Target: a volume per atom of 11.40 Å³, within 0.20 Å³. Candidates: 14 crystals that contain oxygen. Each is calculated in turn with revPBE, using SIESTA.

Known beforehand is the mean atomic mass of every candidate:

| candidate | structure | mean atomic mass (u) |
|---|---|---|
| Al2GaInO6 | Cm | 33.45 |
| LaCuSbO | P4/nmm | 85.05 |
| ScAlGaInO6 | Cm | 35.25 |
| SiO2 | I4_1/amd | 20.03 |
| CaPbO2 | Pmma | 69.82 |
| In2SiGeO7 | Cm | 40.21 |
| WMoO6 | P4mm | 46.97 |
| TiO2 | P4_2/mnm | 26.62 |
| Ti2SiPb3O9 | P4/mmm | 59.29 |
| CuPbOF | P4/nmm | 76.44 |
| LiNbO3 | R-3c | 29.57 |
| LaNbO4 | P-4m2 | 49.30 |
| Sr2HfTiO6 | P4/mmm | 49.76 |
| Mg3CdO4 | Pm-3m | 31.17 |

Earlier results for crystals that contain oxygen show that those with a higher mean atomic mass mostly have a larger volume per atom. This guides the choice. CaPbO2 is calculated first and gives 17.00 Å³. The value exceeds the target, so the choice moves to a lower mean atomic mass. Al2GaInO6 (33.45 u) gives 11.43 Å³. That is the crystal we were looking for, found after two runs.